Among 9 crystals of space group P-3m1, the target is a maximum zone-centre phonon frequency without LO shift of 204 cm⁻¹ to within 20 cm⁻¹. Calculations use PET-OMat-S in UPET 0.3.1 and treat one candidate at a time. Values of bulk modulus from earlier calculations are available for all candidates and are shown in the following table.

| candidate | bulk modulus (GPa) |
|---|---|
| AlAgTe2 | 53.71 |
| NiPdSn2 | 106.77 |
| TiTa2CN2 | 283.96 |
| Ni2RuSi6 | 152.00 |
| Zr2CrCN2 | 242.34 |
| AuRhSn2 | 90.44 |
| YTaBe2Si2 | 132.91 |
| NiPd | 176.21 |
| FeNiTe2 | 117.67 |

For crystals of space group P-3m1, earlier results indicate that the maximum zone-centre phonon frequency without LO shift is mostly higher where the bulk modulus is higher. The choice of candidates follows this trend.

The first candidate is TiTa2CN2, with a maximum zone-centre phonon frequency without LO shift of 631 cm⁻¹.

Since the value is above the target, the next candidate has a lower bulk modulus: FeNiTe2 at 117.67 GPa, giving 219 cm⁻¹.

This is the crystal the search was looking for.